**Solution: tuning the minimum direct gap of MgPbSeS (R3m) through the biaxial strain in the (11-20) plane**

I search for the biaxial strain in the (11-20) plane at which the minimum direct gap of MgPbSeS (R3m) comes to 1.03 eV, accepting a deviation of 0.01 eV. Each run is an LDA calculation in SIESTA. I can only carry out calculations at -2.4, -1.6, -0.8 and 0 % and at no other setting.

My first calculation is at 0 %, and the result is 1.11 eV.

Starting from the extreme setting gave a value that is too high, so I move inward to -1.6 %. The result is 1.03 eV.

The result lies within the tolerance, and I end the search.